### Finding the biaxial strain in the (0001) plane that gives Sb2TeSeS (R3m) the wanted minimum direct gap

What we want is the biaxial strain in the (0001) plane at which Sb2TeSeS (R3m) has a minimum direct gap of 0.58 eV, give or take 0.01 eV. To find it, we run PBE+D3(BJ) calculations in Quantum ESPRESSO. Our options for the calculation are -0.75, 0, +0.75 and +1.5 %. Any answer has to be one of these.

Our first run is at 0 %, and it returns 0.54 eV. Too low, then. With a single point there's no telling which direction helps, so we try +1.5 % and get 0.47 eV.

If the change were linear, the target would be at about -0.86 %. Nearest to that is -0.75 %, and the run there gives 0.58 eV. Here the result is inside the tolerance, and the search is done after three runs.